Selecting from crystals of three elements by mean nearest-neighbour distance

We seek, among 13 crystals of three elements, one with a mean nearest-neighbour distance of 2.529 Å (tolerance 0.040 Å). Candidates are calculated one by one with PBE in VASP 6.6.1. The candidates are listed below with their mean atomic mass, which is known beforehand.

| candidate | mean atomic mass (u) |
|---|---|
| Al3BAs4 (Cm) | 49 |
| Ag2PdH4 (I4/mmm) | 47 |
| SiGe3O8 (Cc) | 31 |
| ScSn3N4 (Pm-3m) | 57 |
| GeBi2Te4 (R-3m) | 143 |
| BaGa4Cu3 (P4/mmm) | 76 |
| PdPtW6 (P4/mmm) | 176 |
| Mn3PdN (P-4m2) | 57 |
| BiFeO3 (cubic perovskite) | 63 |
| ZrSi2N4 (P2_1/m) | 29 |
| Zn4TeS3 (P-43m) | 61 |
| AlBN2 (P-6m2) | 16 |
| HfNiGe (half-Heusler) | 103 |

Among crystals of three elements, a higher mean atomic mass has mostly gone with a larger mean nearest-neighbour distance in earlier results, and we use this to choose.

The first candidate is Mn3PdN. Its mean nearest-neighbour distance comes out at 2.107 Å. Since the value falls short of the target, we choose a higher mean atomic mass: HfNiGe (103 u), which gives 2.537 Å. This crystal therefore meets the requirement, which ends the search.